At what share of Cl replaced by F does the band gap of Cs2CdCl4 (I4/mmm) reach 3.12 eV, within 0.04 eV? Calculations with PBE in VASP 6.6.1 were used to find out. Bear in mind that we can only look at 0, 25, 50, 75 and 100 %, since those are the settings for which runs can be done here.

Starting from 25 %, the first result is 3.28 eV. The result lies above the target. To learn which way to move, a second run was made at 0 %, and it gives 3.14 eV. That is close enough to the target of 3.12 eV, and the search ends.